Target: a band gap of 4.02 eV, within 0.10 eV, among 12 crystals that contain indium. Candidates are computed in turn with HSE06@PBE in GPAW 26.7.0. The geometries used here were relaxed with PBE beforehand.

Already known for all candidates is the mean atomic mass:

```
candidate           mean atomic mass (u)
AlInHgSe2O2 (C2)                      76
Cs4InTl3I8 (P-3m1)                   142
Cs2LiInCl6 (Fm-3m)                    60
GaInO3 (R3c)                          47
GaInP2 (Pmn2_1)                       62
AlGaIn2P4 (Pmm2)                      56
Ga3In5O12 (P1)                        49
Ga5InAs5P (Cm)                        72
GaIn2P3 (I-4m2)                       65
Ga3InB4O12 (R32)                      28
Al2InSbAs2 (Imm2)                     73
Al3GaInAs3P2 (Cm)                     55
```

For crystals that contain indium, earlier results suggest that the band gap is mostly smaller where the mean atomic mass is higher, so the choice follows the mean atomic mass. First candidate: GaIn2P3, with a band gap of 1.34 eV. The result is too low. Next comes Ga3InB4O12, whose mean atomic mass is lower (28 u). It gives 4.08 eV. This is the crystal that was wanted, and the search ends.